The search asks which of 11 films with (110) faces has an electron affinity of 2.9 eV, within 0.1 eV. The electron affinity is calculated with PBE+D4 in VASP, one candidate at a time. The geometries come from an earlier relaxation with PBEsol and were kept as they were for the present calculations. Earlier calculations supply the band gap of the candidates, and the table below gathers these values.

| candidate | crystal structure | film | band gap (eV) |
|---|---|---|---|
| CdSe(110) | zinc blende | 12.9 Å | 1.203 |
| In2SbAs(110) | – | 9 Å, Sb at the surface | 0.643 |
| ZnSe(110) | zinc blende | 10.0 Å | 1.856 |
| AlN(110) | rock salt | 11.5 Å | 1.175 |
| Rb2IBr(110) | P4/mmm | 14.2 Å | 4.082 |
| InP(110) | – | 8 Å, P at the surface | 1.326 |
| RbBr(110) | CsCl type | 8.6 Å | 3.577 |
| Si2N2O(110) | Cmc2_1 | 18.8 Å | 3.764 |
| Hg2TeSe(110) | Pmc2_1 | 7.7 Å | 0.639 |
| In2SbP(110) | – | 8 Å, Sb at the surface | 0.505 |
| GaP(110) | – | 10 Å, P at the surface | 0.942 |

Earlier results for films with (110) faces show that those with a larger band gap mostly have a smaller electron affinity, and this guided the choice of candidates. The search begins with In2SbP(110), and the calculation gives 3.7 eV. To bring the value down, the search turns to InP(110), which has a larger band gap of 1.326 eV. Its result is 3.9 eV. With InP(110), the result moved the wrong way despite the rule of thumb, so other factors besides the band gap play a part. The search is continued. Since the value lies above the target, the search moves to a larger band gap and takes ZnSe(110) (1.856 eV), which yields 3.8 eV. That result is too high, so the next candidate is a crystal with a larger band gap: Si2N2O(110), whose band gap is 3.764 eV. It gives 2.9 eV. This crystal is the one that was looked for, and the search stopped here.